# Searching crystals that contain oxygen for a given shear modulus

Among 11 crystals that contain oxygen, the goal is a shear modulus of 66 GPa, within 4 GPa. Candidates are calculated individually with MACE-MPA-0 using MACE.

The table below lists the formation energy of each candidate, as known from earlier calculations.

| candidate | formation energy (eV/atom) |
|---|---|
| Ga2Ge2O7 (Fd-3m) | -1.68 |
| GaCd2AgO4 (Ama2) | -1.19 |
| Zr2GeSnO8 (I-42m) | -2.61 |
| Lu2ScAlO6 (P4/mmm) | -3.14 |
| Zn2GeO3 (C2) | -1.37 |
| Sc2SnPbO6 (R3) | -2.56 |
| Gd2YO2 (I4/mmm) | -2.24 |
| ScInB2O6 (R-3) | -2.70 |
| TiAl3O6 (R3) | -3.07 |
| SnPbBi2O6 (R-3) | -1.43 |
| K3NaTe2O6 (P-3) | -1.64 |

Earlier results for crystals that contain oxygen suggest that a higher formation energy usually goes with a lower shear modulus, and we use that to guide the choice. The first candidate, TiAl3O6, gives 111 GPa. The value is above the target. A crystal with a higher formation energy is needed, so I took Gd2YO2 (formation energy of -2.24 eV/atom), and it gives 27 GPa. Drawing a straight line through the last two points, the target corresponds to a formation energy near -2.63 eV/atom. The nearest remaining crystal is Zr2GeSnO8 (-2.61 eV/atom), which gives 67 GPa. That is within tolerance, so this crystal is the answer to the search.